## Finding a target density of states near the Fermi level in films that contain iridium

Goal: among 12 films that contain iridium, find one whose density of states near the Fermi level is 1.09 states/eV per atom within 0.06 states/eV per atom. Calculations use PBE in CP2K, one crystal at a time. Earlier calculations provide the following values of mean nearest-neighbour distance for the candidates.

```json
[
  {"candidate": "TiIrSi2(010)", "crystal structure": "P2_1/m", "film": "8.0 Å", "mean nearest-neighbour distance (Å)": 2.4306},
  {"candidate": "Zr2Al3Ir3(111)", "crystal structure": "–", "film": "9 Å, Al at the surface", "mean nearest-neighbour distance (Å)": 2.7170},
  {"candidate": "NiPd2IrGe2(010)", "crystal structure": "P2_1/m", "film": "5.7 Å", "mean nearest-neighbour distance (Å)": 2.4516},
  {"candidate": "IrO2(100)", "crystal structure": "rutile", "film": "6.8 Å", "mean nearest-neighbour distance (Å)": 1.9612},
  {"candidate": "Ni3Pd5Ir2Ge10(100)", "crystal structure": "–", "film": "9 Å, Ir at the surface", "mean nearest-neighbour distance (Å)": 2.4604},
  {"candidate": "Ni2IrRuSi4(110)", "crystal structure": "–", "film": "8 Å, Ir at the surface", "mean nearest-neighbour distance (Å)": 2.4600},
  {"candidate": "Pd2Ir(010)", "crystal structure": "Cmmm", "film": "5.8 Å", "mean nearest-neighbour distance (Å)": 2.7191},
  {"candidate": "PtIrSi2(010)", "crystal structure": "P2_1/m", "film": "3.6 Å", "mean nearest-neighbour distance (Å)": 2.3762},
  {"candidate": "IrRu(11-20)", "crystal structure": "WC type", "film": "8.2 Å", "mean nearest-neighbour distance (Å)": 2.6008},
  {"candidate": "PdIr(110)", "crystal structure": "P4/mmm", "film": "3.9 Å", "mean nearest-neighbour distance (Å)": 2.5863},
  {"candidate": "TiIrO4(010)", "crystal structure": "P2_1/c", "film": "7.3 Å", "mean nearest-neighbour distance (Å)": 1.9136},
  {"candidate": "PdIrGe(100)", "crystal structure": "P4/nmm", "film": "7.8 Å", "mean nearest-neighbour distance (Å)": 2.4973}
]
```

Earlier results show a trend for films that contain iridium. A larger mean nearest-neighbour distance usually comes with a higher density of states near the Fermi level. We choose candidates with this in mind.

We start with PdIr(110), which gives 1.85 states/eV per atom. This is too high, so we pick a crystal with a smaller mean nearest-neighbour distance: PtIrSi2(010), at 2.3762 Å. It gives 0.51 states/eV per atom. From the last two results, a straight line gives about 2.4671 Å for the mean nearest-neighbour distance. We take Ni3Pd5Ir2Ge10(100) (2.4604 Å) and get 0.53 states/eV per atom. That falls short. A larger mean nearest-neighbour distance should help, so we take PdIrGe(100) with 2.4973 Å. It yields 0.73 states/eV per atom. No crystal was found. The wanted mean nearest-neighbour distance should fall between 2.4973 Å and 2.5863 Å, going by the results and the rule behind the search. None of the remaining candidates falls there. PdIrGe(100) came closest, with 0.73 states/eV per atom. The target was 1.09 states/eV per atom.